We want the pressure at which CaMn2AsP (P3m1) has a mean nearest-neighbour distance of 2.5344 Å, give or take 0.0040 Å. To find it we run r2SCAN+rVV10 calculations with VASP. We're limited here, because the only settings available for a run are 0, 2, 4 and 8 GPa.

We start at 0 GPa, which gives 2.5571 Å.
What we have so far is too high. Physics helps here: pressure usually brings the atoms closer together. Following that, the next setting is 4 GPa, and it gives 2.5126 Å.
Following a straight line through the last two results lands us near 2.0 GPa. Running at the closest setting, 2 GPa, we get 2.5332 Å.
That is close enough, and with three runs made the search is finished.